**Picking out one of the bromine-doped crystals with a given change in volume per atom**

We have 10 bromine-doped crystals and want the one whose change in volume per atom is 5.48 %, within 0.20 %. Each candidate gets its own PBEsol calculation in the unnamed code, one after another. To start with, this is the distance to the site's neighbours of each candidate from earlier calculations:

\begin{tabular}{lrrr}
\hline
candidate & crystal structure & defect & mean distance to neighbours (Å) \\
\hline
AlAs & zinc blende & Br-doped, cell of 54 atoms & 2.732 \\
Th2SeN2 & I4/mmm & Br-doped, cell of 25 atoms & 3.705 \\
GeNi2O4 & spinel & Br-doped, cell of 28 atoms & 2.348 \\
Fe2SeO & Cmmm & Br-doped, cell of 32 atoms & 2.357 \\
Ga2Ag2TeS3 & C2 & Br-doped, cell of 32 atoms & 2.760 \\
MgCdSeS & Pmm2 & Br-doped, cell of 32 atoms & 2.811 \\
BaTe & CsCl type & Br-doped, cell of 32 atoms & 3.654 \\
CuInS2 & P-4m2 & Br-doped, cell of 32 atoms & 2.764 \\
InTe & I4/mcm & Br-doped, +1\% biaxial strain in the (001) plane, cell of 32 atoms & 2.795 \\
SrTiO3 & cubic perovskite & Br-doped, cell of 40 atoms & 2.316 \\
\hline
\end{tabular}

Earlier results for bromine-doped crystals show that a larger distance to the site's neighbours mostly goes with a smaller change in volume per atom, and we use that to pick the next candidate.

The first calculation is for Br-doped MgCdSeS, and the result is 1.78 %.

We're below the target, so we pick Br-doped GeNi2O4, whose distance to the site's neighbours of 2.348 Å is smaller. That gives 5.39 %.

So Br-doped GeNi2O4 is our answer, at 5.39 % against a target of 5.48 %, found in two runs.